This search asks at which biaxial strain in the (100) plane the density of FeAs (Pnma) reaches 7.984 g/cm³, within 0.009 g/cm³. SevenNet-l3i5 calculations in SevenNet answer it. The data set contains runs at -1.5, -0.75, 0, +0.75 and +1.5 % only.

Starting at +0.75 %, the calculation gives 8.023 g/cm³.
So far the result is too high. Because stretching a crystal usually lowers its density, the next run uses +1.5 % and obtains 7.983 g/cm³.
That matches the target of 7.984 g/cm³ within the tolerance, and the search ends after two runs.